**Finding the strain along [110] under uniaxial stress that gives TeSe (P4/mmm) the wanted maximum zone-centre phonon frequency without LO shift**

The question for TeSe (P4/mmm) is which strain along [110] under uniaxial stress puts its maximum zone-centre phonon frequency without LO shift at 152.7 cm⁻¹, allowing 0.6 cm⁻¹ either way. We find out with PBEsol calculations in GPAW. The settings available for the runs were -2.25, -1.5, -0.75 and 0 %, and no others.

The search begins at 0 %, with a result of 149.9 cm⁻¹. Because the starting setting was already at the edge of the range, a result that is too low leaves the search with only one direction to move in. Trying −1.5 % next gives 156.4 cm⁻¹. A linear estimate from the last two runs puts the target near −0.65 %, so we run at −0.75 %, the closest setting available, and get 152.4 cm⁻¹. The result is within the tolerance, so the search is complete after three runs in total.